Screening crystals that contain magnesium for a target effective electron mass

The question is which of 8 crystals that contain magnesium reaches an effective electron mass of 0.361 mₑ within 0.010 mₑ. Calculations with PBEsol in Quantum ESPRESSO address one candidate at a time. For each candidate, the band gap is already available from earlier calculations. Values are listed below.

```json
[
  {"candidate": "Mg2HfSiO6", "structure": "Cc", "band gap (eV)": 4.575},
  {"candidate": "Mg5Te4S", "structure": "R3m", "band gap (eV)": 1.797},
  {"candidate": "MgCdGeSnO6", "structure": "R3", "band gap (eV)": 2.001},
  {"candidate": "MgO", "structure": "P4_2/mnm", "band gap (eV)": 3.375},
  {"candidate": "Ca2MgP2H4O10", "structure": "P-1", "band gap (eV)": 5.562},
  {"candidate": "Cs2MgZnF6", "structure": "Fm-3m", "band gap (eV)": 5.410},
  {"candidate": "MgCd2Te3", "structure": "Imm2", "band gap (eV)": 1.182},
  {"candidate": "MgGaInO4", "structure": "Imma", "band gap (eV)": 2.215}
]
```

Among crystals that contain magnesium, a larger band gap mostly goes with a larger effective electron mass, according to earlier results. The search uses this.

Candidate 1, Mg2HfSiO6: effective electron mass 0.448 mₑ. Above target. MgO, whose band gap is smaller at 3.375 eV, gives 0.354 mₑ. With a target of 0.361 mₑ, this crystal meets the criterion, and no further crystals are needed.